### Selection of a crystal by band gap from crystals of four elements

Target: a band gap of 3.16 eV, within 0.07 eV. Candidates: 13 crystals of four elements. Method: MS2 in GPAW 26.7.0, one candidate per run. Before these calculations, all structures had been relaxed with r2SCAN. For each candidate, the mean atomic mass is known in advance. The table lists it.

| candidate | mean atomic mass (u) |
|---|---|
| CsPbIBr2 (Amm2) | 125.4 |
| AlGa2InAs4 (P-42m) | 72.6 |
| AlGaIn2O6 (Cm) | 42.2 |
| CsLiAu2Cl6 (I-4m2) | 74.6 |
| InCdS2Cl (P2/m) | 65.4 |
| AlGaBN3 (P3m1) | 24.9 |
| K2SnPbCl6 (P4/mmm) | 61.7 |
| Ga2InSbP2 (Imm2) | 73.0 |
| BaSbPO2 (P4/mmm) | 64.4 |
| Ti2WSi2Ge4 (C2) | 69.6 |
| Sc3AlIn2N6 (Cm) | 39.6 |
| Cu2AgPSe4 (I-42m) | 72.7 |
| Sc3Al2InN6 (Cm) | 32.3 |

The choice of the next candidate follows a trend from earlier results for crystals of four elements: where the mean atomic mass is higher, the band gap is mostly smaller. First, Ga2InSbP2 is calculated. Result: 0.32 eV. This is too low, so the next candidate has a lower mean atomic mass: AlGaBN3, with 24.9 u. It gives 3.18 eV. The search ends with this crystal.